# MnCu2SnS4 (I-42m): the biaxial strain in the (100) plane required for a given in-plane stress

The biaxial strain in the (100) plane at which the in-plane stress of MnCu2SnS4 (I-42m) reaches 0.890 GPa, within 0.090 GPa, was determined by calculations with PBE in VASP 6.6.1. The settings at which runs are possible are limited to -1.5, -0.75, +0.75 and +1.5 %.

The search was started at +0.75 %, where 0.468 GPa was obtained. It is known that more stretching needs more tensile stress. With the current value too low, the search was therefore moved to +1.5 %, where 0.935 GPa was found.

This agrees with the target of 0.890 GPa within the tolerance. In total, two runs were made. From interpolation between the runs, about +1.428 % would be needed for exactly 0.890 GPa.